For Ti2Sn3Se5S5 (Cm), the biaxial strain in the (001) plane giving a volume per atom of 23.8 Å³ within 0.1 Å³ is located with rev-vdW-DF2 calculations in VASP 6.6.1. Calculations can be carried out only at 0, +1.5, +3 and +4.5 %.

The first run, at 0 %, gives 23.2 Å³.

It is known that stretching a crystal usually gives it more volume. With the current value too low, +3 % was therefore chosen next, and 23.9 Å³ was obtained.

The target of 23.8 Å³ is thus met within the tolerance, and the search is concluded after two runs.

Interpolation between the runs places exactly 23.8 Å³ at about +2.57 %.